Finding the biaxial strain in the (0001) plane that gives ScZnInO4 (R3m) a target mean nearest-neighbour distance

This work finds, by PBEsol calculations with Quantum ESPRESSO, the biaxial strain in the (0001) plane for which the mean nearest-neighbour distance of ScZnInO4 (R3m) equals 2.032 Å to within 0.001 Å. Runs are available at 0, +1, +2 and +3 % and at no intermediate values.

Initially, at 0 %, the value is 2.025 Å. At this stage the result is too low. It is known that stretching a crystal usually moves its atoms apart. The search therefore moves to +2 %, which yields 2.039 Å. Following a straight line through the latest pair of runs points to roughly +1.0 %. The calculation at +1 % returns 2.032 Å. Since this matches the target of 2.032 Å within the tolerance, no further runs are needed.